Among 11 crystals that contain indium, a crystal is sought whose transverse speed of sound is 2.42 km/s, within 0.09 km/s. Each candidate is calculated in turn with SevenNet-l3i5, using SevenNet. Known values of the mean atomic mass for the candidates are as follows.

```
candidate    structure  mean atomic mass (u)
Sc2GaInN4         Cmmm                    41
AlIn5Sb2As4       Pmm2                    95
MgIn2GeO6           R3                    42
Al3GaIn4S12         R3                    50
In4AsP2N           R3m                    76
In2SbP             R3m                    96
Ti3InN4          Pm-3m                    39
Al2Ga5InP8         I-4                    48
In4TeSeO4         Cmmm                    73
V6AlIn            Pm-3                    56
Zr6In2Ni         P-62m                    93
```

Within crystals that contain indium, earlier data show that crystals with a higher mean atomic mass mostly have a lower transverse speed of sound. This is used to direct the search.

Starting with Zr6In2Ni, the result is 1.82 km/s.

As the value is below the target, In4TeSeO4 is tried next, having a lower mean atomic mass (73 u). It yields 1.36 km/s.

Against the rule of thumb, In4TeSeO4 lies further from the target. Other factors besides the mean atomic mass evidently play a part, and the search goes on. Since the result is too low, Al3GaIn4S12 is chosen next for its lower mean atomic mass of 50 u. The result is 2.41 km/s.

This crystal fulfils the requirement. No further candidates are examined.